Target band gap across crystals of three elements

Target: a band gap of 1.6 eV, within 0.1 eV. Candidates: 15 crystals of three elements. Method: r2SCAN in GPAW 26.7.0, one candidate per run.

The formation energy of every candidate is known from earlier calculations:

| candidate | formation energy (eV/atom) |
|---|---|
| K2PdH4 (I4/mmm) | −0.3640 |
| Pb2TeSe (R-3m) | −0.5801 |
| GePb2O6 (C222) | −0.8790 |
| GaIn5As6 (P-4m2) | −0.3951 |
| Hg2SeS (P3m1) | −0.2610 |
| CaMg2P2 (P-3m1) | −1.1481 |
| Ti2Al6Mo (C222) | −0.1722 |
| Zn5Te4Se (Cm) | −0.6186 |
| Ru4SiPb3 (R3) | 0.2670 |
| ZrMoSi4 (Cmme) | −0.3474 |
| Ga2SiSe (I-42d) | −0.3041 |
| TiNbC2 (P4/mmm) | −0.8983 |
| Cs4TeSe5 (Cm) | −1.0134 |
| Mg5ZnO6 (C2/m) | −2.7245 |
| CsSn2Cl5 (I4/mcm) | −1.4746 |

Earlier results for crystals of three elements show that a higher formation energy mostly goes with a smaller band gap. This guides the choice.

The first run, on CsSn2Cl5, yields 3.3 eV. This is too high, so the next candidate has a higher formation energy: Zn5Te4Se, at −0.6186 eV/atom. It gives 1.6 eV. Zn5Te4Se meets the target with 1.6 eV, after two runs.